Adjusting the volume per atom of Li3N (P6/mmm) by varying the biaxial strain in the (0001) plane

At which biaxial strain in the (0001) plane does the volume per atom of Li3N (P6/mmm) reach 11.18 Å³, within 0.04 Å³? This is answered by calculations with PBE in the unnamed code. The possible settings for a run are limited to -1, 0, +1 and +2 %, so the answer has to be found among these values.

We begin at +1 %, which yields 11.26 Å³. Because stretching a crystal usually gives it more volume, a result that is too high tells us which side to search next. The protocol takes -1 % and obtains 10.84 Å³. The runs at -1 % and +1 % fall on either side of the target, so we try 0 % between them and obtain 11.05 Å³. No available setting meets the target. The neighbouring settings 0 % and +1 % give results on either side of 11.18 Å³, yet both fall outside the tolerance. Of the two, +1 % comes closest at 11.26 Å³, and linear interpolation places the target at about +0.6 %.